# Finding the strain along [100] under uniaxial stress that gives Ni2SiGe (Pmn2_1) a chosen volume per atom

For Ni2SiGe (Pmn2_1), the volume per atom should reach 13.037 Å³, give or take 0.005 Å³. The setting varied is the strain along [100] under uniaxial stress, and each run uses PBE in VASP. Runs are available only at the following settings: -2, -1, 0, +1 and +2 %.

The first calculation is done at 0 % and comes out at 12.974 Å³. So far the result is too low. It is known that stretching a crystal usually gives it more volume, which points the search toward +2 %. That run gives 13.036 Å³. That is within the tolerance, so the search ends here.